## Locating the biaxial strain in the (0001) plane at which NbSiC2 (P3m1) attains a target mean nearest-neighbour distance

Calculations with PET-OMAD-S, performed in UPET, are used to determine the biaxial strain in the (0001) plane at which the mean nearest-neighbour distance of NbSiC2 (P3m1) equals 1.952 Å to within 0.001 Å. Calculations are available only at the following settings: -2, -1, 0, +1 and +2 %.

A first calculation is made at 0 % and returns 1.957 Å. So far the value is too high. It is known that stretching a crystal usually moves its atoms apart. The search therefore moves to −2 %, and the result is 1.947 Å. The last two results, joined by a straight line, point to about −1.0 %. Calculation at the nearest available setting, −1 %, returns 1.952 Å. This agrees with the target of 1.952 Å within the tolerance, and the search ends after three runs.